At what thickness of a film with (010) faces does RuAs2 (Pnnm) reach a mean nearest-neighbour distance of 2.427 Å, to within 0.002 Å? Calculations with PET-OMat-S in UPET can settle this. The settings available are 6.2, 9.3, 12.3 and 15.4 Å. No other values can be run.

The first run, at 15.4 Å, gives 2.444 Å. Too high on the first try, and that try was already at one end of the range. So the remaining candidates all lie on one side, and the next run uses 12.3 Å, giving 2.439 Å. The direction was right, but the change was too small. Going further, to 6.2 Å, gives 2.406 Å. Since 6.2 Å and 12.3 Å bracket the target, I tried 9.3 Å, which lies between them. That gives 2.428 Å. That is within the tolerance, so the search stops here.